Identifying a candidate with the required volume per atom among crystals of space group C2/m

Which of 12 crystals of space group C2/m has a volume per atom of 11.6 Å³, within 0.5 Å³? To answer this, candidates are calculated one after another using PBEsol in Quantum ESPRESSO 7.5.

For each candidate, the mean atomic mass is available in advance, as follows.

```
candidate,mean atomic mass (u)
NbSb2,112.14
V3WO8,38.72
LaAlAg2O4,55.70
Al4NiCu,38.36
LaScO3,46.37
Si5Pb,57.94
LaAlCu2O4,44.62
CrMoB8,23.44
LaSc6GaN8,36.90
HfW5N6,98.48
LaAlAu2O4,77.98
Sc2InN3,41.13
```

In earlier work on crystals of space group C2/m, those with a higher mean atomic mass were mostly found to have a larger volume per atom. Candidates are picked with this in mind. LaAlAu2O4 is taken first, and its volume per atom is 14.8 Å³. The result lies above the target. The next choice, Si5Pb, has a lower mean atomic mass of 57.94 u and gives 22.7 Å³. With Si5Pb the value drifted away from the target instead of approaching it. This indicates that the mean atomic mass is not the whole story, and the search continues. Since the result is above the target, CrMoB8 is chosen next for its lower mean atomic mass of 23.44 u. Its result is 7.9 Å³. Linear estimate from the last two results: mean atomic mass about 32.06 u. Closest remaining candidate: LaSc6GaN8, at 36.90 u. Result: 11.9 Å³. The result is within tolerance of the target, which identifies this as the crystal sought.